This search finds the shear strain between [010] and [100] for which the effective hole mass of SnSiO4 (Cmmm) equals 1.506 mₑ within 0.008 mₑ. Calculations: PBEsol, GPAW 26.7.0. We can only run the calculations at 0, +1.5, +3 and +4.5 %.

The first run, at 0 %, gives 1.349 mₑ. The first run used an end setting and gave a value that was too low. Only settings on one side remain. The next is +3 %, which gives 1.419 mₑ.

That is closer, but not there yet. Going further, to +4.5 %, gives 1.508 mₑ. The result meets the tolerance. We stop here.